Which of 11 crystals that contain tin reaches a band gap of 0.5 eV, within 0.1 eV? Candidates are calculated one after another with LAK in VASP 6.6.1. Crystal structures were relaxed beforehand with r2SCAN.

The candidates, with their known mean atomic mass:

```
candidate,structure,mean atomic mass (u)
HfSn3O8,Pmmm,55.2
Si2Ge5Sn,P-42m,67.3
HfTaSnO6,Imm2,63.8
Si6Ge2Sn3C,Cm,56.8
SiSn3O8,C2/m,42.7
Sr2HfSnO6,P4/mmm,56.8
HfSnO4,I4_1md,60.2
Si3Ge2Sn,Imm2,58.0
Ge2SnPb,Pmn2_1,117.8
SrSnO3,cubic perovskite,50.9
GeSnO4,P312,42.6
```

Earlier results for crystals that contain tin show that those with a higher mean atomic mass mostly have a smaller band gap. This guides the choice of the next candidate.

The first candidate is Sr2HfSnO6, with a band gap of 3.8 eV. The result is above target. Next is Si2Ge5Sn, with a higher mean atomic mass of 67.3 u, giving 0.5 eV. The target is met within the tolerance, and this crystal ends the search.